### Finding a crystal with a target effective hole mass among crystals of space group Imm2 that contain nitrogen

Among 9 crystals of space group Imm2 that contain nitrogen, which has an effective hole mass of 0.49 mₑ, within 0.04 mₑ? To find out, we calculated the effective hole mass of one candidate at a time with PBEsol in VASP 6.6.1. The table below gives the minimum direct gap for each candidate, as obtained in earlier calculations.

```json
[
  {"candidate": "Sc2AlN3", "minimum direct gap (eV)": 2.5},
  {"candidate": "CaGe6N8", "minimum direct gap (eV)": 3.2},
  {"candidate": "Si3Ge3N8", "minimum direct gap (eV)": 2.1},
  {"candidate": "TaNbN2", "minimum direct gap (eV)": 0.6},
  {"candidate": "LuScInN3", "minimum direct gap (eV)": 1.5},
  {"candidate": "Sc3AlInN5", "minimum direct gap (eV)": 1.0},
  {"candidate": "Zr3Sn3N8", "minimum direct gap (eV)": 1.0},
  {"candidate": "BaGe6N8", "minimum direct gap (eV)": 3.2},
  {"candidate": "SrGe6N8", "minimum direct gap (eV)": 3.2}
]
```

Among crystals of space group Imm2 that contain nitrogen, a larger minimum direct gap mostly goes with a larger effective hole mass, according to earlier results. This guides which candidate to try next.

For the first candidate, Sc2AlN3, the calculation yields an effective hole mass of 2.06 mₑ. This is above the target, so we turned to TaNbN2, whose minimum direct gap of 0.6 eV is smaller. Its result is 0.15 mₑ. This is too low, so the next candidate should have a larger minimum direct gap. We chose Sc3AlInN5, with a minimum direct gap of 1.0 eV, which gives 0.46 mₑ. This crystal is the one we were looking for, and the search ends here.